### Selecting from crystals that contain indium by maximum zone-centre phonon frequency without LO shift

This record asks which of 10 crystals that contain indium has a maximum zone-centre phonon frequency without LO shift of 324.9 cm⁻¹, to within 20.0 cm⁻¹. The maximum zone-centre phonon frequency without LO shift is calculated for one candidate at a time with PBEsol in the unnamed plane-wave code. Values of volume per atom from earlier calculations are listed for every candidate below.

| candidate | volume per atom (Å³) |
|---|---|
| In6PN5 (P3m1) | 16.9 |
| ScInN2 (Pmmn) | 11.9 |
| In2Pd (P4/mmm) | 20.8 |
| InCuAuSb (P3m1) | 20.3 |
| In5BN6 (P31m) | 13.3 |
| CuInS2 (I-42d) | 20.8 |
| Al2In2BiP3 (Amm2) | 25.4 |
| Sc3InN4 (I4/mmm) | 11.5 |
| Zn3In2 (R-3m) | 20.0 |
| Ca2In2O5 (I4/mmm) | 14.8 |

The choice was guided by earlier results for crystals that contain indium: where the volume per atom is larger, the maximum zone-centre phonon frequency without LO shift is mostly lower. First candidate: In5BN6, 801.6 cm⁻¹. To bring the value down, a candidate with a larger volume per atom is needed. CuInS2, whose volume per atom is 20.8 Å³, gives 319.5 cm⁻¹. This crystal is therefore the one sought, and the search ends here.